**The volume per atom of CoNiIr2Si4 (Pm) as a function of pressure, with a search for a target value**

For CoNiIr2Si4 (Pm), I want the pressure that puts the volume per atom at 12.5 Å³, within 0.1 Å³. The runs use PBE in VASP. Only the settings 0, 4, 8 and 12 GPa can be calculated here.

The first run, at 0 GPa, gives 13.4 Å³. The last result was too high. Since pressure lowers the volume per atom, the target lies toward 8 GPa, and that run gave 12.9 Å³. A linear estimate gives about 14.4 GPa. The nearest setting to that is 12 GPa, where the result is 12.5 Å³. This result is within the tolerance, which ends the search after three runs.